This entry determines, by calculations with PBE+D3(BJ) in VASP 6.6.1, the biaxial strain in the (0001) plane that brings the in-plane stress of Ti2Pt3Se10 (P-3m1) to 3.8 GPa within 0.4 GPa. Results can be obtained at -2.4, -1.2, +1.2 and +2.4 % and at no other setting.

The first calculation, at -2.4 %, yields -3.6 GPa. Given that more stretching needs more tensile stress, a value that is too low points towards +1.2 %. The run at that setting gives 1.9 GPa. A straight line through the last two runs reaches the target at about +2.4 %. The nearest available setting, +2.4 %, gives 3.6 GPa. That result lies within the tolerance, and the search is complete.